The biaxial strain in the (001) plane is to be found at which FeN (zinc blende) has a density of 6.40 g/cm³, within 0.01 g/cm³. Calculations are done with PBEsol in VASP. Runs can be performed at the following settings only: -2.4, -1.2, 0, +1.2 and +2.4 %.

First, 0 % is tried, giving 6.32 g/cm³. The value so far is too low. Since stretching a crystal usually lowers its density, -1.2 % was run next. It gave 6.36 g/cm³. A straight line through the last two runs reaches the target at about -2.4 %. The nearest available setting, -2.4 %, gives 6.40 g/cm³. This is close enough to the target. The search was completed in three runs.